The task is to pick from 11 crystals of the CdI2 type that contain tellurium the one whose density of states near the Fermi level is 0.487 states/eV per atom, to within 0.020 states/eV per atom. Each candidate in turn is calculated with LDA, using SIESTA.

The table below shows the mean nearest-neighbour distance of each candidate, as found in earlier calculations.

```
candidate  mean nearest-neighbour distance (Å)
HfTe2                                   2.8448
TiTe2                                   2.7311
MoTe2                                   2.7294
PtTe2                                   2.7038
PdTe2                                   2.7027
RhTe2                                   2.6449
VTe2                                    2.6659
NbTe2                                   2.7823
TaTe2                                   2.7733
ReTe2                                   2.6907
ZrTe2                                   2.8695
```

In crystals of the CdI2 type that contain tellurium, a larger mean nearest-neighbour distance tends to come with a lower density of states near the Fermi level. Earlier results show this, and it steers the next pick. Starting with PtTe2, we obtain 0.424 states/eV per atom. The result falls short of the target, so a smaller mean nearest-neighbour distance is needed. ReTe2 has 2.6907 Å and gives 0.858 states/eV per atom. This lies above the target. We move to a larger mean nearest-neighbour distance and pick PdTe2 (2.7027 Å). It gives 0.478 states/eV per atom. The target was 0.487 states/eV per atom, and this crystal meets it. We stop after three runs.